We look among 14 crystals of space group R3m for one with a mean nearest-neighbour distance of 2.329 Å, to within 0.030 Å. Each candidate is calculated separately with PBEsol in VASP 6.6.1. The mean atomic mass is already known for every candidate and is listed below.

```
candidate     mean atomic mass (u)
Sc2CdO4                      38.05
Si3Pb5                      140.03
Ge4SnTe2S3                   76.06
Al2Cd4AuIr                  111.60
TiTaNb2Ru8                  101.93
ZnCuTeS                      72.15
Ti4TaC2N3                    43.85
B4Sb2PN                      41.47
Li2CdGe2Sn                   65.04
MgCuSe2                      61.45
FeBiSe3                     100.35
AlGa4P4N                     44.38
MgScGaO4                     29.00
Hg6Pb2Te6SeS                155.91
```

Among crystals of space group R3m, a higher mean atomic mass has mostly gone with a larger mean nearest-neighbour distance in earlier results, and this guides which candidate to try next.

Run 1: Sc2CdO4, giving 2.059 Å.

Too low. We move to a crystal with a higher mean atomic mass, namely ZnCuTeS (72.15 u), which gives 2.338 Å.

This crystal falls within the tolerance of the target, so the search ends with it.